**Locating a target density for ZnCu2GeTe4 (I-4) by scanning the biaxial strain in the (001) plane**

This work finds, by r2SCAN calculations with the unnamed plane-wave code, the biaxial strain in the (001) plane for which the density of ZnCu2GeTe4 (I-4) equals 5.85 g/cm³ to within 0.01 g/cm³. The accessible settings are limited to -1.6, -0.8, 0, +0.8 and +1.6 %.

The first run, at 0 %, gives 5.92 g/cm³. At this stage the result is too high. It is known that stretching a crystal usually lowers its density. The search therefore moves to +1.6 %, which yields 5.84 g/cm³.

Agreement with the target of 5.85 g/cm³ is within the tolerance, which concludes the search after two runs. The interpolated setting for exactly 5.85 g/cm³ is about +1.400 %.